**Tuning the band gap of Y2Hf2O7 (Fd-3m) through the pressure**

At which pressure does the band gap of Y2Hf2O7 (Fd-3m) come to 2.923 eV, within 0.010 eV? This question is answered here with PBEsol calculations in VASP 6.6.1. Only the settings 0, 4, 8 and 16 GPa were available for the runs.

The search begins at 0 GPa, where the result is 3.164 eV. Run one used an end setting and came out too high. That leaves settings on one side only. Next is 8 GPa, which gives 3.042 eV. According to a straight line through the last two points, the target lies at about 15.8 GPa. The nearest setting that can be used is 16 GPa, which gives 2.928 eV. Since this result lies within the tolerance, the search was complete after three runs.